### Finding a wanted density among crystals that contain copper

We search 13 crystals that contain copper for a density of 4.318 g/cm³ within 0.200 g/cm³, computing one candidate at a time with PET-OMat-S in UPET.

The mean atomic mass is known for all candidates and appears in the following table.

```
candidate	structure	mean atomic mass (u)
MnCo2CuGe2	P-3m1	63.60
CdCu3S4	P3m1	53.91
CdCu2SnSe3S	Cm	78.40
ZrTiCu	P4/nmm	67.55
Cu6PtAs	Fm-3m	81.41
CuAg2Sn	Pmmn	99.50
GaCuTeS	Aem2	73.23
NiCu	P3m1	61.12
Mg6CuAu	P4/mmm	50.79
GaCoCuAs	Pmn2_1	66.78
ZnNiCu2	P4/mmm	62.79
Al4CuRu	R-3m	45.42
CuAu3	Cu3Au type	163.61
```

Among crystals that contain copper, those with a higher mean atomic mass mostly have a higher density in earlier results, and this guides our choice. The first candidate is CuAu3, and its density comes out as 16.489 g/cm³. That is too high, so the next candidate has a lower mean atomic mass: Mg6CuAu, with 50.79 u. It gives 4.425 g/cm³. That matches the target of 4.318 g/cm³, and the search ends after two runs.